The task is to tune the pressure for LaHfNO2 (Pmma) until its lattice parameter a is 5.811 Å, give or take 0.006 Å. Each run is a PBEsol calculation in VASP. The setting is limited to a fixed set. It can take 0, 3, 6, 9 and 12 GPa, and nothing in between.

The first run is at 0 GPa. It gives 5.902 Å. The value so far is too high. Since pressure usually shortens the lattice parameters, the next setting is 6 GPa. It gives 5.841 Å. The last two runs define a straight line. It meets the target at roughly 9.0 GPa. At 9 GPa, the nearest setting, we get 5.813 Å. This is within the tolerance. The search ends after three runs.